The task is to find a pressure for WC (WC type). At that pressure, the phonon-limited resistivity at 300 K should be 12.03 μΩ cm, within 0.06 μΩ cm. Calculations with r2SCAN in the unnamed plane-wave code answer this. The settings at which a calculation may be performed are restricted to 0, 2.5, 5 and 7.5 GPa.

The first result is 12.41 μΩ cm. It comes from the run at 2.5 GPa. This is too high. One run does not show which way to go. So the second run is at 0 GPa. It gives 12.83 μΩ cm. Draw a straight line through the last two results. It meets the target near 4.8 GPa. The closest setting is 5 GPa, which gives 12.00 μΩ cm. The target is 12.03 μΩ cm, and this is within the tolerance. We stop here.